Looking among crystals that contain lithium for a set Young's modulus

Of 11 crystals that contain lithium, one is sought whose Young's modulus is 38.1 GPa, within 6.0 GPa. Runs use PBEsol in VASP 6.6.1, one candidate after another.

The volume per atom of every candidate is already known from earlier calculations. The values are these.

\begin{tabular}{lrr}
\hline
candidate & structure & volume per atom (Å³) \\
\hline
Li2InCu & Heusler & 14.8 \\
BaLiAs & P-6m2 & 26.4 \\
LiCrS2 & P-3m1 & 15.2 \\
Na2LiCo3O6 & C2/m & 8.9 \\
LiNO3 & R-3c & 9.4 \\
Li3Pb & Fm-3m & 18.0 \\
CsLiS & P4/nmm & 25.1 \\
LiAg5I6 & P31m & 33.2 \\
LiGd & CsCl type & 25.0 \\
LiZnAlF6 & P312 & 10.1 \\
BaLi2Ta2O7 & I4/mmm & 12.0 \\
\hline
\end{tabular}

Earlier results suggest a rule for crystals that contain lithium. Those with a larger volume per atom mostly show a lower Young's modulus, and the next candidate is picked accordingly. The search starts with LiZnAlF6, whose Young's modulus comes out at 122.4 GPa. Too high. The next candidate should have a larger volume per atom, so LiCrS2 (15.2 Å³) is tried. It gives 109.1 GPa. That is too high, so next comes a crystal with a larger volume per atom: LiGd, at 25.0 Å³. It gives 41.5 GPa. This crystal is the one sought. The search is complete after three runs.